Calculations with PET-OMat-S in UPET are used to find which of 14 crystals that contain molybdenum has a shear modulus of 119 GPa to within 4 GPa, treating one candidate at a time.

The table below lists the volume per atom of each candidate, as obtained in earlier calculations.

| candidate | structure | volume per atom (Å³) |
|---|---|---|
| W2MoO9 | P4/mmm | 14.21 |
| HfTiMo2Si4 | C2/m | 15.54 |
| TiMoN2 | P312 | 9.91 |
| Ti2NbMoSi8 | C222 | 14.15 |
| Co2NiMo3 | Cmmm | 12.97 |
| HfNb2MoN4 | P2/m | 11.09 |
| TaWMo2Si8 | Cmm2 | 13.89 |
| VMo3 | Fm-3m | 15.15 |
| NbCo6Mo | P-6m2 | 11.76 |
| Ti3Mo5 | Im-3m | 15.74 |
| MoSnO4 | I4_1md | 12.28 |
| TiTaMo2Si4 | Pmm2 | 15.21 |
| NiPt4Mo2Si5 | Pm | 14.87 |
| Ta2VMo3 | P4/mmm | 16.10 |

Earlier results show a trend for crystals that contain molybdenum: those with a larger volume per atom mostly have a lower shear modulus. Candidates are chosen with this in mind.

For VMo3, the first candidate, the result is 92 GPa.

Since the value falls short of the target, the next candidate should have a smaller volume per atom. The calculation for Ti2NbMoSi8, whose volume per atom is 14.15 Å³, gives 120 GPa.

This lies within the tolerance, and the crystal is accordingly the one being looked for.